The candidates are 13 films with (10-10) faces. The goal is a surface energy of 3.588 J/m², within 0.100 J/m². We calculate the surface energy of one candidate after another, with PET-OMat-S in UPET. Earlier calculations provide the mean nearest-neighbour distance. The table shows it for each candidate.

| candidate | crystal structure | film | mean nearest-neighbour distance (Å) |
|---|---|---|---|
| CoSn(10-10) | P6/mmm | 6.0 Å | 2.5450 |
| AlP(10-10) | NiAs type | 9.3 Å | 2.4885 |
| ZnCu5(10-10) | P-3m1 | 4.4 Å | 2.4795 |
| TiVC2(10-10) | R-3m | 4.3 Å | 1.9673 |
| PtTe(10-10) | NiAs type | 7.3 Å | 2.7691 |
| Pd(10-10) | hcp | 4.8 Å | 2.6915 |
| ZnS(10-10) | P6_3mc | 13.3 Å | 2.2962 |
| Ti2O(10-10) | CdI2 type | 5.2 Å | 2.0365 |
| CdSn2Te3(10-10) | P-3m1 | 3.9 Å | 2.8724 |
| Sr4Se3S(10-10) | R-3m | 3.8 Å | 2.8446 |
| Zr2AlN(10-10) | P6_3/mmc | 8.4 Å | 2.3704 |
| V2AlC(10-10) | P6_3/mmc | 12.6 Å | 2.1762 |
| CoPd(10-10) | R-3m | 4.6 Å | 2.4268 |

For films with (10-10) faces, those with a larger mean nearest-neighbour distance mostly have a lower surface energy. This guides the choice.

The first candidate is Ti2O(10-10). Its surface energy comes out as 2.113 J/m². The result is below the target. We pick a crystal with a smaller mean nearest-neighbour distance. This is TiVC2(10-10), at 1.9673 Å. It gives 3.590 J/m². This crystal matches the target. The search ends.